Objective: one of 13 crystals of space group P3m1 with a density of 7.809 g/cm³, to within 0.200 g/cm³. Method: LDA in SIESTA 5.4.2, one candidate per run. For guidance, the already known mean atomic mass of the candidates is tabulated below.

| candidate | mean atomic mass (u) |
|---|---|
| B3As2N | 32.71 |
| GaGe2BiSe5 | 90.98 |
| WMoTeSe3 | 107.38 |
| Si3Ge4Sn | 61.69 |
| Mo3SnTe7Se | 114.89 |
| HfPtSnSe6 | 107.35 |
| AlGa2SbAs2 | 73.01 |
| GaIn2As3 | 87.35 |
| SiGe3Sn3C | 76.76 |
| Bi8TeSe3 | 169.70 |
| GaIn5P6 | 69.14 |
| SiSbCl | 61.77 |
| AuPb2SbTe5 | 152.35 |

For crystals of space group P3m1, a higher density is mostly found together with a higher mean atomic mass, according to earlier results. Candidates are chosen accordingly. Starting with Bi8TeSe3, the density is 9.143 g/cm³. The next candidate, Mo3SnTe7Se, has a lower mean atomic mass of 114.89 u, chosen because the last result was too high. Its result is 7.788 g/cm³. This crystal meets the criterion. The search ends after two runs.